At which pressure does the lattice parameter c of Hf2TiRuN4 (Pmmm) come to 6.0195 Å, within 0.0020 Å? This is determined from LDA calculations carried out in SIESTA. The available runs are restricted to 0, 2, 4 and 6 GPa, and no intermediate settings can be computed.

A first calculation at 0 GPa gives 6.0605 Å. The current value is too high. It is known that pressure usually shortens the lattice parameters. The search therefore moves to 4 GPa, which yields 6.0329 Å. The straight line through the two most recent results meets the target at roughly 5.9 GPa. At 6 GPa, the nearest setting that can be used, the calculation gives 6.0199 Å. This value meets the target of 6.0195 Å within the tolerance, and no further run is needed.